The pressure is sought at which LaAlO3 (cubic perovskite) has a maximum zone-centre phonon frequency without LO shift of 726.4 cm⁻¹, with a tolerance of 3.0 cm⁻¹. Calculations with LDA in CP2K decide the question. The set of permitted settings is restricted to 0, 3, 6, 9 and 12 GPa.

Run 1: at 3 GPa, result 700.6 cm⁻¹.

Result below target, direction unknown. Second run at 6 GPa: 716.8 cm⁻¹.

A straight line through the last two runs reaches the target at about 7.8 GPa. The nearest available setting is 9 GPa, which gives 732.4 cm⁻¹.

The target 726.4 cm⁻¹ is bracketed by the results for the adjacent settings 6 GPa and 9 GPa, and neither result is within the tolerance. Of the two, 9 GPa comes closer, at 732.4 cm⁻¹. Interpolating linearly, the target would be reached near 7.8 GPa.

The runs are summarized in the following table, in chronological order.

| pressure (GPa) | max. phonon at Γ, no LO shift (cm⁻¹) |
|---|---|
| 3 | 700.6 |
| 6 | 716.8 |
| 9 | 732.4 |